We ask at which share of Ga replaced by Al the volume per atom of Ga3InSb2AsP (Cm) reaches 26.20 Å³, within 0.01 Å³. We answer this with PBEsol calculations in the unnamed code. Calculations are available only at 0, 33.3, 66.7 and 100 %.

The initial setting is 66.7 %. It yields 26.32 Å³.

The first value is too high. To learn which way to move, we run at 0 %. This gives 26.16 Å³.

The values at 0 % and 66.7 % lie on either side of the target. A run at 33.3 % in between yields 26.20 Å³.

The target, 26.20 Å³, is thus met within the tolerance. In total the search took three runs.